## Finding a crystal with a chosen work function among films that contain tungsten

Among 10 films that contain tungsten, one with a work function of 5.412 eV, within 0.040 eV, is to be found. Candidates are calculated one by one with r2SCAN+SOC in the unnamed plane-wave code.

We start from known values. The mean nearest-neighbour distance of each candidate has been calculated before, and the table shows the results.

```
candidate	crystal structure	film	mean nearest-neighbour distance (Å)
Ta3WMo2(101)	P4/mmm	9.1 Å	2.6904
Ta8W(100)	I4/mmm	19.6 Å	2.7791
W3Mo(010)	Cmmm	4.5 Å	2.5943
WB3(10-10)	R-3m	4.5 Å	1.7939
Nb2W(001)	I4/mmm	14.6 Å	2.7605
Zr2WSi2(100)	P4/mbm	6.7 Å	2.5878
NbW(010)	Cmmm	9.0 Å	2.7310
WGe2(101)	I4/mmm	9.2 Å	2.6379
Ti2ReWSi2(10-10)	–	8 Å, W at the surface	2.4900
Ta4W(100)	I4/m	10.9 Å	2.7355
```

We can be guided by a trend seen before in films that contain tungsten: those with a larger mean nearest-neighbour distance mostly have a smaller work function.

Our first choice is Nb2W(001), which gives 3.853 eV. The result is below the target. The next candidate should have a smaller mean nearest-neighbour distance, so we take WB3(10-10) (1.7939 Å) and obtain 5.401 eV. This is the crystal we were looking for, so the search ends after two runs.